This part of the data set records a search for the pressure that brings the maximum zone-centre phonon frequency without LO shift of YTaO4 (P-4m2) to 686.68 cm⁻¹, to within 2.00 cm⁻¹, using calculations with SevenNet-0 in SevenNet. The settings available for runs are 0, 2.5, 5, 7.5 and 10 GPa, and each run uses exactly one of them.

At 0 GPa, the starting point, the calculation yields 673.32 cm⁻¹. The search began at one end of the settings, where the result turned out too low. Only one direction was left open after that, and the following run, at 5 GPa, gave 696.56 cm⁻¹. Drawing a straight line through the two most recent results puts the target at about 2.9 GPa. The closest setting that can be used is 2.5 GPa, which gives 685.48 cm⁻¹. That result lies close enough to the target of 686.68 cm⁻¹, and no further runs were needed.